Goal: a surface energy of 0.612 J/m², within 0.030 J/m², among 11 films that contain antimony. One candidate per run, calculated with PBEsol in VASP.

Earlier calculations give the mean nearest-neighbour distance of each candidate:

| candidate | crystal structure | film | mean nearest-neighbour distance (Å) |
|---|---|---|---|
| Ca4Sb2Se(11-20) | P-6m2 | 5.0 Å | 2.879 |
| Mn2Sb(100) | P4/nmm | 3.9 Å | 2.629 |
| AlIn4Sb5(11-20) | R3m | 6.8 Å | 2.777 |
| MnNiSb(110) | half-Heusler | 8.2 Å | 2.460 |
| OsSbSe(001) | P2_1/c | 11.8 Å | 2.468 |
| NaMnSb(100) | P4/nmm | 4.3 Å | 2.731 |
| CaZnCdSb2(11-20) | P3m1 | 9.1 Å | 2.807 |
| Al2GaSb3(010) | Imm2 | 19.6 Å | 2.656 |
| Ga4Sb3As(010) | Cm | 6.4 Å | 2.550 |
| In5SbAs4(11-20) | R3m | 6.6 Å | 2.652 |
| In3SbAsP(010) | Imm2 | 10.9 Å | 2.619 |

Earlier results for films that contain antimony indicate that those with a larger mean nearest-neighbour distance mostly have a lower surface energy, and the search uses this.

First, MnNiSb(110) is calculated. Its surface energy is 1.441 J/m².

The result lies above the target, so the search moves to a larger mean nearest-neighbour distance. NaMnSb(100), at 2.731 Å, gives 0.605 J/m².

NaMnSb(100) gives 0.605 J/m², which meets the target of 0.612 J/m². The search took two runs.